## Finding the share of Hg replaced by Zn that gives HgTe (zinc blende) a chosen transverse speed of sound

Which share of Hg replaced by Zn gives HgTe (zinc blende) a transverse speed of sound of 1.56 km/s, within 0.03 km/s? To find out, we calculate the transverse speed of sound with Stillinger-Weber in LAMMPS at several settings. We can carry out runs at 0, 25, 50, 75 and 100 % and at no other settings.

The search opens with a run at 75 %, which gives 1.76 km/s.

The value is too high, but from one run we cannot tell the direction. So we try 50 %, which gives 1.54 km/s.

This is within the tolerance, and the search ends here after two runs.

For exactly 1.56 km/s, interpolation between the runs suggests a setting of about 52.3 %.